This problem asks for the pressure that brings the mean nearest-neighbour distance of ZrNCl (R-3m) to 2.338 Å, within 0.001 Å. Each run is a SevenNet-0+D3(BJ) calculation in SevenNet. The settings for which runs can be made are limited to 0, 1.5, 3 and 4.5 GPa. Values between or beyond these cannot be calculated.

The first run, at 0 GPa, gives 2.347 Å.

The current value is too high. It is known that pressure usually brings the atoms closer together, so the search continues with 1.5 GPa, which yields 2.338 Å.

The target is thus met within the tolerance, and the search concludes after two runs.